Matching a wanted minimum direct gap within crystals of three elements

Which of these 13 crystals of three elements has a minimum direct gap of 1.642 eV, within 0.200 eV? We calculate the minimum direct gap one candidate at a time with mBJ in VASP. We used structures already relaxed with r2SCAN and did not relax them again. We already have the mean atomic mass of each candidate, shown below.

| candidate | mean atomic mass (u) |
|---|---|
| BaCu2O2 (I4_1/amd) | 59.3 |
| ScAl3N4 (Pm) | 22.7 |
| MgZnS2 (Cm) | 38.5 |
| BNO4 (P3_121) | 14.8 |
| Al4AsP3 (I-42m) | 34.5 |
| Ti2GeO6 (C222) | 29.4 |
| Zr3Si3N8 (C2) | 33.6 |
| Ge6TeSe5 (C2/m) | 79.9 |
| Y2Mg3As4 (P-43m) | 61.2 |
| ScNbO4 (P-4m2) | 33.6 |
| TlAgS (Pnma) | 114.8 |
| Sn2SeS3 (R-3m) | 68.8 |
| Re2MoSe4 (P1) | 112.0 |

The choice follows a trend seen for crystals of three elements. Earlier results show that a higher mean atomic mass mostly comes with a smaller minimum direct gap.

For Zr3Si3N8, the first candidate, the minimum direct gap is 2.273 eV.

Above the target, so a higher mean atomic mass is next: MgZnS2 with 38.5 u. Result: 4.400 eV.

MgZnS2 went the wrong way despite its mean atomic mass. So mean atomic mass alone does not decide it, and the search goes on. Since that is too high, we choose Ge6TeSe5, with a higher mean atomic mass of 79.9 u, and obtain 0.266 eV.

A linear estimate through the last two points suggests a mean atomic mass near 66.1 u. Sn2SeS3, with 68.8 u, is the nearest candidate left, and it gives 1.552 eV.

That is close enough to 1.642 eV. This crystal is the answer, and the search took four runs.